The band gap of crystals that contain oxygen: locating a match

We look for a crystal with a band gap of 7.169 eV within 0.200 eV among 11 crystals that contain oxygen. Each candidate gets its own G0W0@PBEsol calculation in VASP. A relaxation with PBEsol provides the crystal structures used here. We start from the known mean atomic mass of all candidates:

| candidate | structure | mean atomic mass (u) |
|---|---|---|
| Na2TiMoO6 | R3 | 28.58 |
| TiSiO4 | F-43m | 23.32 |
| SnO2 | rutile | 50.24 |
| LiAlO2 | R-3m | 16.48 |
| K2O | antifluorite | 31.40 |
| ZnCdSiGeO6 | R3 | 37.45 |
| SiO2 | C222_1 | 20.03 |
| Ba2LaSbO6 | R-3 | 63.13 |
| Mg2ZrTiO6 | R3 | 28.37 |
| LiTaO3 | P4/mbm | 47.18 |
| MgO | P4_2/mnm | 20.15 |

To choose candidates, we use a trend from earlier results: among crystals that contain oxygen, a higher mean atomic mass mostly comes with a smaller band gap.

The search begins with Ba2LaSbO6 and obtains 5.938 eV. The result falls short of the target. Next comes SnO2, whose mean atomic mass is lower at 50.24 u, and it yields 2.435 eV. Contrary to the rule, SnO2 lands further from the target, so other factors besides the mean atomic mass matter. We continue. Since the value is too low, we choose SiO2, with a lower mean atomic mass of 20.03 u, and obtain 8.771 eV. A linear estimate from the last two results suggests a mean atomic mass of roughly 27.67 u. The closest remaining candidate is Mg2ZrTiO6 (28.37 u), which yields 6.059 eV. Fitting a straight line to the last two results places the target at a mean atomic mass of about 24.96 u. TiSiO4, at 23.32 u, is the closest of those left, and its result is 7.250 eV. With this the target 7.169 eV is reached, and this crystal is our answer. The search uses five runs.